At what pressure does the maximum zone-centre phonon frequency without LO shift of SrTiO3 (cubic perovskite) come to 534 cm⁻¹, within 4 cm⁻¹? The runs below, done with PBE in VASP 6.6.1, answer this. Keep in mind that we can run it at 0, 4, 8, 12 and 16 GPa, and at no other setting.

I started at 8 GPa, which gave 554 cm⁻¹. This is above the target, but a single run doesn't show which way to move. A second run at 0 GPa gave 509 cm⁻¹. A linear estimate from the last two runs gives about 4.4 GPa. The next run was therefore at 4 GPa, the nearest available setting, with a result of 531 cm⁻¹. This result is close enough to 534 cm⁻¹, so no further runs are needed. The search took three runs in total.

The runs described so far are listed below in the order they were made.

```
pressure (GPa)  max. phonon at Γ, no LO shift (cm⁻¹)
8                                                554
0                                                509
4                                                531
```